For Zn3HgS4 (P-4m2) I look for the biaxial strain in the (001) plane that brings the strain normal to the plane to 1.4 %, give or take 0.3 %, using CHGNet 0.3.0 in the chgnet package. Runs are possible at -2.4, -1.2, +1.2 and +2.4 % only, so I have to work with those points.

The first setting I try is +2.4 %. Result: −3.5 %. The value so far is too low. Since a crystal that is stretched in a plane usually gets thinner across it, I moved to −1.2 %, which gives 1.5 %. That is inside the tolerance, and I need no further runs. Interpolating between runs places exactly 1.4 % near −1.13 %.